# Which of the crystals of three elements reaches a target formation energy

Calculations with PBE, run in CP2K, are made one candidate at a time to find which of 10 crystals of three elements reaches a formation energy of -1.22 eV/atom, within 0.08 eV/atom. Already available for all candidates is the mean atomic mass, shown in the table.

| candidate | structure | mean atomic mass (u) |
|---|---|---|
| YAlN2 | P3m1 | 36.0 |
| Ti2Sn3O10 | Cmm2 | 40.8 |
| LiCoO2 | R-3m | 24.5 |
| WMoO5 | Amm2 | 51.4 |
| ZrNb2N3 | P2/m | 53.2 |
| AgAuPd2 | Heusler | 129.4 |
| Si2Sn3C3 | P3m1 | 56.0 |
| Ba2MgTe3 | P-6 | 113.6 |
| Hf2CuPt | P4/mmm | 153.9 |
| NaAsSe2 | R-3m | 64.0 |

For crystals of three elements, earlier results suggest that the mean atomic mass and the formation energy tend to rise together. Candidates with a higher mean atomic mass are therefore expected to have a higher formation energy.

We start with Si2Sn3C3, which gives 0.36 eV/atom. Since the value is too high, we turn to LiCoO2, with a lower mean atomic mass of 24.5 u. The result is -1.50 eV/atom. A linear estimate based on the last two results points to a mean atomic mass of about 29.2 u, and YAlN2, the nearest remaining candidate at 36.0 u, yields -1.24 eV/atom. This is the crystal that was sought, and no further candidates need to be checked.